Target formation energy in crystals of four elements

The question is which of 8 crystals of four elements reaches a formation energy of −1.829 eV/atom, with a tolerance of 0.100 eV/atom. Candidates are calculated individually with MACE-MPA-0 in MACE.

The table lists the mean nearest-neighbour distance of each candidate, taken from earlier calculations.

```
candidate    structure  mean nearest-neighbour distance (Å)
GaInBP3             Cm                                2.219
Lu6TaNbO14        C2/m                                2.077
ZrTiGe2O6         Pmm2                                1.969
Sr2NbBiO6         Pmm2                                2.113
Zr2TiSi3O12         P2                                1.701
BaCaSn2O6         P4mm                                2.183
Mg2ZnGeO4       P4/mmm                                2.204
Al2InAsP2         P3m1                                2.415
```

The choice is guided by earlier results for crystals of four elements: a higher formation energy is mostly found where the mean nearest-neighbour distance is larger. The first calculation, for GaInBP3, yields a formation energy of −0.062 eV/atom. Above target. Next is ZrTiGe2O6, chosen for its smaller mean nearest-neighbour distance (1.969 Å), with the result −2.334 eV/atom. On a linear estimate, the target corresponds to a mean nearest-neighbour distance of about 2.025 Å. Among the candidates not yet tried, Lu6TaNbO14 is closest with 2.077 Å. Its result is −3.535 eV/atom. Against the trend, Lu6TaNbO14 moves the result away from the target. The search continues, with mean nearest-neighbour distance treated as a guide rather than a rule. Since the value is below the target, a crystal with a larger mean nearest-neighbour distance is chosen next. This is Mg2ZnGeO4 (2.204 Å), which gives −1.869 eV/atom. This crystal meets the target, which ends the search.